**Selection of a crystal by density among crystals that contain gold**

To identify a crystal with a density of 10.6 g/cm³ (tolerance 0.6 g/cm³) among 12 crystals that contain gold, candidates were calculated sequentially with PBE in VASP.

For all candidates the mean atomic mass is available in advance:

| candidate | mean atomic mass (u) |
|---|---|
| LuIn2Au2Si (P-4m2) | 137.77 |
| PrAu2As3 (P6/mmm) | 126.60 |
| Au7Pt9 (P1) | 195.91 |
| Au3As (Fm-3m) | 166.46 |
| Au3Br2 (P-3m1) | 150.14 |
| AuAs3 (I4/mmm) | 105.43 |
| AuS2 (Pnnm) | 87.03 |
| LuTlAu4 (P4/mmm) | 194.54 |
| CdAu2 (P6/mmm) | 168.78 |
| TaAl5Au (P4/mmm) | 73.26 |
| AuW (P4/mmm) | 190.41 |
| AuRuCl4 (Cmmm) | 73.31 |

The selection uses a trend from earlier results for crystals that contain gold: where the mean atomic mass is higher, the density is mostly higher.

First run: AuRuCl4, with a density of 4.7 g/cm³. Below target. Next is PrAu2As3, with a higher mean atomic mass (126.60 u). Result: 5.1 g/cm³. Since the value is below the target, CdAu2 is chosen next for its higher mean atomic mass of 168.78 u. It yields 14.4 g/cm³. A straight line through the last two results puts the target at a mean atomic mass of about 151.55 u. Of the remaining candidates, Au3Br2 comes nearest (150.14 u), and it gives 10.7 g/cm³. The crystal therefore matches the target, and no further candidates are needed.